We look for a crystal with a work function of 4.74 eV, allowing 0.03 eV, among 12 films that contain tin. One candidate at a time is calculated with PBEsol in GPAW. For each candidate, the mean nearest-neighbour distance is already known from previous calculations:

```
candidate,crystal structure,film,mean nearest-neighbour distance (Å)
Si3Ge3SnC(010),Cm,7.7 Å,2.16
Li2Sn5(100),P4/mbm,10.2 Å,2.96
Sr2Sn3Bi3(111),–,"12 Å, Sn at the surface",3.30
LuAuSn(110),half-Heusler,11.6 Å,2.81
SnC(001),rock salt,4.7 Å,2.31
Al2Cu3Sn(11-20),–,"8 Å, Sn at the surface",2.49
Sc3Sn(111),Cu3Au type,10.3 Å,3.12
AgSn2(110),I4/mmm,9.1 Å,2.88
Cd2SnTeSe2(11-20),P3m1,6.3 Å,2.73
Sn3Te2Se(10-10),P-3m1,3.8 Å,2.84
CuSn(10-10),–,"7 Å, Sn at the surface",2.55
CdRh2Sn(110),Heusler,4.5 Å,2.71
```

To choose among the candidates, we use what earlier results for films that contain tin show: a larger mean nearest-neighbour distance mostly comes with a smaller work function. The first candidate is Sc3Sn(111), with a work function of 3.75 eV. Because this is too low, we try SnC(001), which has a smaller mean nearest-neighbour distance (2.31 Å), and obtain 4.36 eV. Since the result lies below the target, we turn to a crystal with a smaller mean nearest-neighbour distance. This is Si3Ge3SnC(010), at 2.16 Å, and it gives 4.74 eV. This crystal is the one that was looked for, so the search ends here.